## Locating the biaxial strain in the (001) plane at which Mn2Fe3Ni5 (P2/m) attains a given strain normal to the plane

To establish the biaxial strain in the (001) plane that gives Mn2Fe3Ni5 (P2/m) a strain normal to the plane of 1.3 % (tolerance 0.2 %), a series of PBE calculations was performed with VASP. Runs are available at -3, -1.5, +1.5 and +3 % and at no other settings.

The first calculation, at -3 %, gave 1.8 %.

It is known that a crystal that is stretched in a plane usually gets thinner across it. With the current value too high, the search moved to -1.5 %, where the result was 1.2 %.

The result is within the tolerance, and no further runs were needed. In total the search took two runs.